Ga3In2As5 (Imm2): biaxial strain in the (001) plane required for a target density

For Ga3In2As5 (Imm2), the biaxial strain in the (001) plane giving a density of 5.62 g/cm³ within 0.01 g/cm³ is sought by calculation (LDA, CP2K 2026.2). Only the following settings are open for runs: -2.4, -1.6, -0.8 and 0 %.

At -1.6 % the first run gives 5.66 g/cm³. With the value too high, -0.8 % is taken next, since stretching a crystal usually lowers its density. Obtained: 5.61 g/cm³. The target was 5.62 g/cm³, and this result is within tolerance. Done. Interpolation between runs puts exactly 5.62 g/cm³ at about -0.960 %.